This search looks for the biaxial strain in the (0001) plane that gives Nb3WTeSe7 (P3m1) a volume per atom of 22.90 Å³, to within 0.06 Å³. Each run is an r2SCAN+D3(BJ) calculation in VASP. Runs can be made at -1.5, -0.75, 0, +0.75 and +1.5 % only.

A first calculation at 0 % yields 22.33 Å³. The result so far was too low. Since stretching a crystal usually gives it more volume, the next run used +1.5 %. It gave 22.89 Å³. This is close enough to the target. The search took two runs in all.